# Finding a crystal with a given volume per atom among crystals that contain barium

We search 11 crystals that contain barium for one with a volume per atom of 32.5 Å³, within 0.7 Å³, computing candidates one by one with PET-OMAD-S in UPET.

Below, every candidate appears with its known mean atomic mass.

| candidate | structure | mean atomic mass (u) |
|---|---|---|
| BaPbS2 | R-3m | 102.2 |
| Ba3SrCl8 | Pm-3m | 65.3 |
| Ba4Mg2In2Si3Ge | Fmm2 | 82.0 |
| BaTiO3 | cubic perovskite | 46.6 |
| BaGe | P6_3/mmc | 105.0 |
| BaAgBi | P6_3/mmc | 151.4 |
| BaN2 | I4/mmm | 55.1 |
| Ba2TaBiO6 | C2/m | 76.1 |
| BaPbO3 | I4/mcm | 78.5 |
| BaAgAs | P-6m2 | 106.7 |
| BaMo3Se3 | P6_3/m | 94.6 |

Earlier results for crystals that contain barium show that those with a higher mean atomic mass mostly have a larger volume per atom. This guides the choice of candidates. Starting from BaTiO3, the calculated volume per atom is 12.6 Å³. With the result too low, we turn to BaAgAs, which has a higher mean atomic mass (106.7 u). Result: 27.1 Å³. Too low. Moving to a higher mean atomic mass, we try BaAgBi (151.4 u) and get 32.1 Å³. With this result, the crystal that was looked for is found after three runs.